Finding the biaxial strain in the (100) plane that gives Sr3SiO (Imma) a chosen volume per atom

Our question concerns Sr3SiO (Imma): which biaxial strain in the (100) plane yields a volume per atom of 25.16 Å³ within 0.03 Å³? We proceed by running PBEsol calculations in Quantum ESPRESSO. Since calculations could be done at -0.5, 0, +0.5 and +1 % only, the question must be answered among these values.

The first run, at 0 %, gives 24.78 Å³.

Because stretching a crystal usually gives it more volume and the current value is too low, the search moves to +1 %. The result there is 25.16 Å³.

This lies within the tolerance, so 25.16 Å³ counts as reached after two runs in total.